For WMoN2 (P-3m1), we searched for the biaxial strain in the (11-20) plane yielding an in-plane stress of 12.896 GPa within 1.000 GPa, with each run calculated at the SevenNet-0 level in SevenNet. Runs can be carried out only at -2, -1, +1 and +2 %, with no intermediate settings.

The search starts at −2 % with a result of −12.104 GPa. So far the value is too low. It is known that more stretching needs more tensile stress, and the search therefore continues with +1 %, for which we obtain 6.185 GPa. A straight line through the last two runs reaches the target at about +2.1 %. The nearest available setting is +2 %, which gives 12.398 GPa. With this result inside the tolerance, the search stops, having taken three runs in total.